The search covers 14 crystals of four elements and looks for an effective electron mass of 0.282 mₑ within 0.020 mₑ. Each candidate is calculated in turn with AM05 in VASP. Geometries were relaxed with r2SCAN in a preceding step.

From earlier calculations, the candidates have the following values of band gap:

| candidate | structure | band gap (eV) |
|---|---|---|
| YSc3In2N6 | Amm2 | 0.775 |
| CaAlNO | Pmc2_1 | 1.889 |
| BaCaHf2O6 | P4/mmm | 3.598 |
| Sc7Ga5Ge6O30 | P1 | 3.400 |
| ZrSi2GeO8 | C2/m | 2.953 |
| Y2CdP2Br2 | R3m | 0.390 |
| SrAl2SnO6 | I-42m | 0.953 |
| Na4Mg4Sb3P | Cm | 0.503 |
| GaInCu2O4 | C2/m | 0.565 |
| La2CdSiO6 | R-3 | 3.738 |
| La2YAl3O9 | P-3m1 | 3.193 |
| AlGa2As2P | P3m1 | 1.059 |
| LiScAg2Cl6 | Fm-3m | 1.588 |
| Al5AsP3N | Imm2 | 1.147 |

For crystals of four elements, the effective electron mass is mostly larger where the band gap is larger, according to earlier results. The next candidate is chosen on this basis.

The first candidate is La2YAl3O9, with an effective electron mass of 0.513 mₑ. This is too high, so the next candidate has a smaller band gap: CaAlNO, with 1.889 eV. It gives 0.368 mₑ. The last two results give a linear estimate of about 1.116 eV for the band gap, so Al5AsP3N, at 1.147 eV, is next. It gives 0.269 mₑ. The crystal therefore meets the target 0.282 mₑ, which completes the search.